The target is a change in volume per atom of -2.88 % for TiWO4 (Cmmm), with a tolerance of 0.10 %. The setting to be varied is the pressure. All runs use r2SCAN in the unnamed plane-wave code. Only the settings 2, 4, 6 and 8 GPa can be computed. Values between them are not available.

A first calculation at 4 GPa yields -1.48 %.

This is too high. One run does not show which way to go. A second run is therefore made at 8 GPa. It gives -2.84 %.

The result is close enough to -2.88 %. The search is complete after two runs.